Using SevenNet-l3i5 in SevenNet, the maximum zone-centre phonon frequency without LO shift was computed candidate by candidate to find, among 10 crystals that contain iodine, one at 3590.40 cm⁻¹ within 100.00 cm⁻¹.

The mean atomic mass, already known for every candidate, is listed in the following table.

| candidate | structure | mean atomic mass (u) |
|---|---|---|
| Au2C3I | R-3m | 92.81 |
| SrHfI2 | P-3m1 | 129.98 |
| Li2HIO | Pnma | 31.56 |
| Na2HIO | Pnma | 37.98 |
| Cs2HfI3Cl3 | R3m | 103.48 |
| Gd2I2NCl | P-4m2 | 102.96 |
| Ti2InS4I | P4/mmm | 58.21 |
| Mg2SnPI3 | P4/mmm | 82.71 |
| RbAgI2 | P-3m1 | 111.78 |
| Y2I2NCl | P-4m2 | 80.18 |

Previous results on crystals that contain iodine showed the mean atomic mass and the maximum zone-centre phonon frequency without LO shift mostly moving in opposite directions, those with a higher mean atomic mass having a lower maximum zone-centre phonon frequency without LO shift. This guided the search. The calculation for Y2I2NCl, the first candidate, yielded 291.96 cm⁻¹. Since the value fell short of the target, the next candidate was chosen with a lower mean atomic mass. The calculation for Li2HIO (31.56 u) yielded 3546.77 cm⁻¹. The search among crystals ended here, as this candidate matched the target within the tolerance.